This search looks for the pressure at which the change in volume per atom of TaAlO4 (P-4m2) equals -0.7 % within 0.1 %. Each run is a PBEsol calculation in VASP. The workflow only runs at a fixed set of settings, so I can choose among 1.5, 3, 4.5 and 6 GPa and no other values.

My first run is at 3 GPa and gives -1.5 %. The value is below the target. With a single run I cannot tell which direction raises it, so I try 1.5 GPa next and get -0.7 %. That is within the tolerance, so the search stops here.